Question: which of 14 crystals of space group Pmm2 has a formation energy of −0.8217 eV/atom, within 0.0400 eV/atom? We calculate the formation energy with PET-OMat-S in UPET, one candidate at a time. Known mean nearest-neighbour distances of the candidates, from earlier calculations:

| candidate | mean nearest-neighbour distance (Å) |
|---|---|
| Co3Ni3Sn2 | 2.554 |
| Pd2SiGe | 2.514 |
| AlCoNiPt | 2.554 |
| Sc2ZrNbAg4 | 2.926 |
| ScTa2V | 2.800 |
| Ga2InAuSb4 | 2.713 |
| La2Pt2SiGe | 2.709 |
| ZrTiW2N4 | 2.169 |
| AlNi2Cu | 2.494 |
| Ga3In2BSb6 | 2.594 |
| AlNi2Sb | 2.467 |
| AlGa5Sb5As | 2.647 |
| Fe2CoCu3Pt2 | 2.519 |
| NiCu5AgPt | 2.555 |

Earlier results for crystals of space group Pmm2 show that those with a larger mean nearest-neighbour distance mostly have a higher formation energy. That guides the choice here.

1. First candidate: Co3Ni3Sn2. Its formation energy comes out at −0.0188 eV/atom.
2. Since that is too high, we pick a crystal with a smaller mean nearest-neighbour distance, namely ZrTiW2N4 at 2.169 Å. It gives −0.8447 eV/atom.

This crystal meets the condition, and the search ends here.